This brief records a search among 10 crystals of three elements for a minimum direct gap of 3.9 eV (tolerance 0.1 eV). Each candidate is calculated in turn with the unnamed plane-wave code at the r2SCAN level.

Earlier calculations provide the formation energy for every candidate, as given in the following table.

| candidate | structure | formation energy (eV/atom) |
|---|---|---|
| MgZn3O4 | P4/mmm | -1.892 |
| ScCoO3 | R-3c | -2.455 |
| IrGeP | Pmn2_1 | -0.536 |
| HgZnTe2 | P6_3mc | -0.357 |
| Cd3SeS2 | Imm2 | -0.801 |
| SnPb3O6 | R-3 | -1.304 |
| GeSn5N8 | Pm | 0.182 |
| NbGaO4 | P2/c | -2.567 |
| Zr3HfO8 | P4/mmm | -3.698 |
| Ga3Sb2As | Imm2 | -0.288 |

In earlier results for crystals of three elements, the formation energy and the minimum direct gap mostly move in opposite directions, so that a higher formation energy tends to accompany a smaller minimum direct gap. This informs the choice of candidate.

The search starts with GeSn5N8, and the result is 0.7 eV.

The result is too low, so a crystal with a lower formation energy is taken next: NbGaO4, with a formation energy of -2.567 eV/atom. It gives 3.7 eV.

The last value being too low, Zr3HfO8 follows, with a lower formation energy of -3.698 eV/atom. It returns 3.9 eV.

This is the crystal that was sought, and the search ends here.